Target: a Debye temperature of 524.23 K, within 20.00 K. Candidates: 16 crystals that contain oxygen. Method: r2SCAN in the unnamed plane-wave code, one candidate per run.

The table lists the volume per atom of each candidate, taken from earlier calculations.

```
candidate                  volume per atom (Å³)
Ir3RuO8 (Immm)                             10.6
TcO3 (ReO3 type)                           13.0
AlInO3 (R3c)                               10.2
Ca2In2O5 (Pmm2)                            15.5
RuPbO3 (cubic perovskite)                  12.4
Ba2AgSbO6 (I4/m)                           14.6
AlInO3 (R32)                               10.5
Ca2MgHg3O6 (C2/m)                          15.8
Ga2CdO4 (I-4)                              14.3
ZnTe2O5 (Pbcn)                             14.7
CsLiMoO4 (F-43m)                           21.3
Lu3GaO6 (R-3)                              12.8
Ba8As4H2O (I4/mmm)                         31.0
GaInO3 (R32)                               11.1
MgCr2O4 (I4_1/amd)                         10.3
Li2TaNbO6 (R-3)                            10.6
```

The choice follows a trend from earlier results for crystals that contain oxygen: where the volume per atom is larger, the Debye temperature is mostly lower.

For Lu3GaO6, the first candidate, the Debye temperature is 405.72 K. Since the value is too low, we try AlInO3 (R3c). Its volume per atom of 10.2 Å³ is smaller. The result is 638.69 K. By a straight line through the last two points, the target lies near a volume per atom of 11.5 Å³. We take GaInO3, with 11.1 Å³, and obtain 511.09 K. The result is close enough to 524.23 K, so this is the crystal looked for.